**Cadmium-doped crystals: screening for a given maximum gap near the Fermi level**

Goal: find which of 10 cadmium-doped crystals comes to a maximum gap near the Fermi level of 0.9 eV, within 0.1 eV. I ran PBEsol in GPAW 26.7.0, one candidate after another.

The table below gives the change in volume per atom of each candidate, taken from earlier calculations.

```
candidate  crystal structure                      defect  change in volume (%)
AlAs             zinc blende  Cd-doped, cell of 32 atoms                  1.03
Ga2TeS2               I4_1md  Cd-doped, cell of 30 atoms                  1.44
K4ZnAs2                 R-3m  Cd-doped, cell of 28 atoms                  1.35
Ga2HgTe4                 I-4  Cd-doped, cell of 35 atoms                  0.26
AlN              zinc blende  Cd-doped, cell of 32 atoms                  2.59
Al2InAsP2               Imm2  Cd-doped, cell of 30 atoms                 −0.35
GaAlSb2                  R3m  Cd-doped, cell of 28 atoms                  0.76
CsLi2Cl3                Cmcm  Cd-doped, cell of 24 atoms                  6.74
ZnSnO3                   R-3  Cd-doped, cell of 40 atoms                  1.68
ZnS                   P6_3mc  Cd-doped, cell of 32 atoms                  1.61
```

I chose the next candidate using a trend from earlier results for cadmium-doped crystals: where the change in volume per atom is larger, the maximum gap near the Fermi level is mostly larger as well.

The first candidate is Cd-doped ZnS, and its maximum gap near the Fermi level comes out as 2.0 eV. Too high. I moved to Cd-doped Al2InAsP2, whose change in volume per atom is smaller at −0.35 %, and got 0.9 eV. Cd-doped Al2InAsP2 meets the target with 0.9 eV, after two runs.